We sought the biaxial strain in the (111) plane at which the mean nearest-neighbour distance of Si3Ge4Sn (P-43m) reached 2.411 Å to within 0.002 Å, using PBEsol calculations in GPAW. The search was limited to the settings for which runs were possible, namely -2.25, -1.5, -0.75 and 0 %.

Starting at 0 %, we obtained 2.447 Å.

Because stretching a crystal usually moves its atoms apart, and the value so far was too high, we moved to −1.5 %. It gave 2.421 Å.

A straight line through the last two runs reached the target at about −2.08 %. The nearest available setting was −2.25 %, which gave 2.410 Å.

This met the target of 2.411 Å within the tolerance after three runs in total.

All runs are collected in the following table in the order they were carried out.

```
strain (%)  mean nearest-neighbour distance (Å)
0                                         2.447
−1.5                                      2.421
−2.25                                     2.410
```